Tuning the lattice parameter a of ScN (rock salt) by share of Sc replaced by Ga

This experiment determines, with PBE in VASP, the share of Sc replaced by Ga at which ScN (rock salt) has a lattice parameter a within 0.01 Å of 4.35 Å. The available settings are limited to 0, 25, 50, 75 and 100 %, and each run uses one of these.

An initial run at 50 % returns 4.42 Å. Too high. To learn which direction lowers it, the next run is at 0 %, which gives 4.52 Å. On a linear estimate the target lies at about 85 %. Of the settings available, 75 % is nearest. It gives 4.36 Å. That lies within the tolerance, and no further runs are needed.